# Searching single layers that contain chlorine for a given electron affinity

Task: search 11 single layers that contain chlorine for an electron affinity of 5.404 eV within 0.030 eV, running HSE06 in the unnamed plane-wave code for one candidate at a time. The structures had been relaxed beforehand with a different method, PBEsol.

Below, band gap for each candidate, taken from earlier calculations.

| candidate | band gap (eV) |
|---|---|
| PdPtBr2Cl2 | 2.63 |
| NiHgCl4 | 3.82 |
| MgNiCl4 | 4.42 |
| MnNiCl4 | 3.55 |
| PdPtCl4 | 2.76 |
| CdNiCl4 | 4.43 |
| CuCl2 | 2.47 |
| CrClO | 3.45 |
| InClO | 4.26 |
| PdPtBrCl3 | 2.68 |
| Pd2Pt2Br7Cl | 2.50 |

Guide: in earlier results for single layers that contain chlorine, the electron affinity is mostly smaller where the band gap is larger.

Candidate 1 is NiHgCl4, which gives 4.357 eV.

The result is below the target, so we move to a smaller band gap and take CuCl2, at 2.47 eV. Result: 5.419 eV.

This is the crystal sought, found after two runs.